# The maximum zone-centre phonon frequency without LO shift across crystals of space group Cmcm: finding a match to a target

Here the search runs over 13 crystals of space group Cmcm, seeking a maximum zone-centre phonon frequency without LO shift of 350.90 cm⁻¹ within 20.00 cm⁻¹. We compute one candidate at a time, with PBEsol in VASP.

From earlier calculations, the candidates have these values of mean nearest-neighbour distance:

```
candidate  mean nearest-neighbour distance (Å)
NbB                                     2.1359
Na2SnO3                                 2.0685
KCuS2                                   2.4410
CsCuO                                   2.2194
Ti3Ru                                   2.6295
TaCuO3                                  1.8982
CsNaCl2                                 2.9021
PbBiClO2                                2.4726
CsAgO                                   2.3394
CsAuO                                   2.3299
NaBCl4                                  2.0238
Na2SO4                                  1.7271
Ag2S                                    2.4170
```

Earlier results for crystals of space group Cmcm show that those with a larger mean nearest-neighbour distance mostly have a lower maximum zone-centre phonon frequency without LO shift. This guides the choice of the next candidate. Our first choice is Na2SO4. Its maximum zone-centre phonon frequency without LO shift is 1149.92 cm⁻¹. The value exceeds the target, so we turn to a crystal with a larger mean nearest-neighbour distance. For CsNaCl2, at 2.9021 Å, the result is 211.36 cm⁻¹. A straight line through the last two results puts the target at a mean nearest-neighbour distance of about 2.7274 Å. Of the candidates left, Ti3Ru comes nearest (2.6295 Å), and it gives 308.84 cm⁻¹. Fitting a straight line to the last two results gives a mean nearest-neighbour distance of about 2.5119 Å for the target. The best match left is PbBiClO2, with 2.4726 Å, and it gives 526.04 cm⁻¹. There is no match, then. According to both the search rule and the results in hand, the crystal we want ought to have a mean nearest-neighbour distance somewhere between 2.4726 Å and 2.6295 Å. None of the untried candidates lies between those values. Of everything computed, Ti3Ru came closest, at 308.84 cm⁻¹.